# GaAlN2 (P3m1): biaxial strain in the (0001) plane required for a given band gap

The biaxial strain in the (0001) plane at which the band gap of GaAlN2 (P3m1) equals 2.500 eV, to within 0.004 eV, is found by calculations in CP2K 2026.2 with PBEsol. Before these calculations, the structures were relaxed with r2SCAN. The set of settings for which results can be obtained is limited to -1.6, -0.8, 0, +0.8 and +1.6 %.

The search begins at 0 %, where the value is 2.482 eV. The value is too low, and the direction is not yet known. A second run at +1.6 % gives 2.409 eV. The last step went the wrong way, so the next run is at −0.8 %, on the other side. It gives 2.502 eV. The deviation from the target 2.500 eV is within the tolerance. The search ends here. Interpolation places exactly 2.500 eV at roughly −0.720 %.